A crystal with a chosen maximum atomic spin moment among films with (10-10) faces

Which of 8 films with (10-10) faces has a maximum atomic spin moment of 0.972 μB, within 0.100 μB? The maximum atomic spin moment was calculated with PBE in VASP 6.6.1, one candidate at a time. For reference, here is the density of states near the Fermi level of every candidate, taken from previous calculations.

<table>
<tr><th>candidate</th><th>crystal structure</th><th>film</th><th>DOS within 0.2 eV of the Fermi level (states/eV per atom)</th></tr>
<tr><td>FeSi(10-10)</td><td>–</td><td>7 Å, Si at the surface</td><td>0.90</td></tr>
<tr><td>NiPd(10-10)</td><td>P-3m1</td><td>9.3 Å</td><td>1.63</td></tr>
<tr><td>MnPtTe2(10-10)</td><td>P-3m1</td><td>14.8 Å</td><td>0.51</td></tr>
<tr><td>TiCrS2(10-10)</td><td>P-3m1</td><td>5.9 Å</td><td>0.35</td></tr>
<tr><td>CoRu(10-10)</td><td>P-3m1</td><td>9.2 Å</td><td>1.21</td></tr>
<tr><td>NbMnAs2(10-10)</td><td>P-3m1</td><td>9.3 Å</td><td>0.75</td></tr>
<tr><td>TaCo2(10-10)</td><td>P6_3/mmc</td><td>12.4 Å</td><td>1.42</td></tr>
<tr><td>CrSe(10-10)</td><td>NiAs type</td><td>13.1 Å</td><td>0.46</td></tr>
</table>

Earlier results for films with (10-10) faces show that those with a higher density of states near the Fermi level mostly have a smaller maximum atomic spin moment. This guides the choice of the next candidate.

1. First in line is TiCrS2(10-10). Its maximum atomic spin moment is 3.374 μB.
2. Since the value is too high, the next candidate should have a higher density of states near the Fermi level. That is CoRu(10-10), at 1.21 states/eV per atom, and it yields 1.778 μB.
3. That is too high, so a crystal with a higher density of states near the Fermi level comes next: TaCo2(10-10), with a density of states near the Fermi level of 1.42 states/eV per atom. It gives 0.782 μB.

The search aimed at 0.972 μB and ends here without a hit. The results so far, together with the rule used to choose candidates, put the density of states near the Fermi level of the wanted crystal between 1.21 states/eV per atom and 1.42 states/eV per atom. No untried candidate lies in that window. Of the crystals computed, TaCo2(10-10) came closest, with 0.782 μB.